At which biaxial strain in the (001) plane does the strain normal to the plane of ZrNbCN (P4mm) reach 1.17 %, within 0.10 %? Calculations with PET-OMAD-S in UPET are used to find out. No setting other than -3, -1.5, +1.5 and +3 % is available for a run.

At -1.5 %, the starting point, the result is 0.62 %. It is established that a crystal that is stretched in a plane usually gets thinner across it. With the value so far too low, the search continues at -3 %. The result is 1.22 %. This meets the tolerance. The search is complete.